The search concerns which of 13 crystals of space group Imma that contain oxygen has a mean nearest-neighbour distance of 1.9273 Å to within 0.0200 Å. Candidates are evaluated one by one using PBEsol in VASP. The candidates are listed below together with their known mean atomic masses.

```
candidate  mean atomic mass (u)
Sr3SiO                    61.39
BaTi2SnO7                 42.16
AlInO3                    37.96
LiMg2O4                   17.08
NiCu2O4                   35.68
Mg2HfO4                   41.59
SnO2                      50.24
Cd3SiO                    76.26
CdNiO4                    39.18
AlCuSnO4                  39.03
MgZnO2                    30.42
MgScGaO4                  29.00
LaLuO3                    72.38
```

Among crystals of space group Imma that contain oxygen, a larger mean nearest-neighbour distance has mostly been found together with a higher mean atomic mass in earlier work. The selection is guided accordingly. Calculation of the first candidate, NiCu2O4, gives 1.9026 Å. The result lies below the target, and the next candidate is therefore AlInO3, whose mean atomic mass is higher at 37.96 u. A value of 1.9399 Å is obtained. This result is within the tolerance, so this crystal was identified as the one sought.